Using r2SCAN in the unnamed code, we searched among 15 crystals that contain aluminium for one whose density is 5.82 g/cm³, allowing a deviation of 0.30 g/cm³, and calculated the candidates one by one. The following table lists the candidates together with their mean atomic mass, known in advance.

```
candidate            mean atomic mass (u)
Al2InAs2P (P3m1)                       58
AlIrO4 (I4_1md)                        47
Al3InAs4 (I-42m)                       62
Al2Ga3P5 (R3m)                         42
Zr2AlN (R-3m)                          56
AlB2 (P6/mmm)                          16
Al3GaP2N2 (I4/mmm)                     30
Ti3Al2Mo3C4 (P-3m1)                    44
Al2NiRu (P4/mmm)                       53
Hf2NbAlN4 (I-4m2)                      67
AlHO2 (Pnma)                           15
Al2In2AsP3 (Pmm2)                      56
YAl3In2N6 (P3m1)                       40
Al2PtIr (Heusler)                     110
AlBSb2 (R3m)                           70
```

Since earlier work on crystals that contain aluminium found that a higher mean atomic mass usually accompanies a higher density, the candidates were chosen with this in mind.

The first candidate was Al2PtIr, whose density came out as 13.13 g/cm³. With the value above the target, we moved to AlIrO4, whose mean atomic mass of 47 u is lower, and found 8.06 g/cm³. A linear estimate from the latest two points places the target at a mean atomic mass of about 19 u, and AlB2, whose mean atomic mass of 16 u is closest among those left, gave 3.18 g/cm³. From a linear estimate based on the last two results we expected the target near a mean atomic mass of 33 u, so we took Al3GaP2N2, the closest remaining candidate at 30 u, and obtained 3.94 g/cm³. That was lower than wanted, so the search continued with Al2Ga3P5, which has a higher mean atomic mass at 42 u. Its result was 3.41 g/cm³. Contrary to the trend we had relied on, Al2Ga3P5 moved the result away from the target, which tells us that more than the mean atomic mass is at work. We went on with the search. With the value below the target, we moved to Ti3Al2Mo3C4, whose mean atomic mass of 44 u is higher, and found 6.01 g/cm³. With this result the sought crystal had been found, and no further candidates were examined.